We look for the strain along [0001] under uniaxial stress that brings the volume per atom of ZrTaC2 (R-3m) to 11.785 Å³, to within 0.010 Å³, calculating with rev-vdW-DF2 in CP2K. The settings available for the runs were -1.2, 0, +1.2 and +2.4 %, and no others.

The first run, at 0 %, gives 11.860 Å³. The value so far is too high. Since stretching a crystal usually gives it more volume, the next setting should lie on the side that corrects this, so we try -1.2 %, which gives 11.786 Å³. Since the result now agrees with the target within the tolerance, no further runs are needed.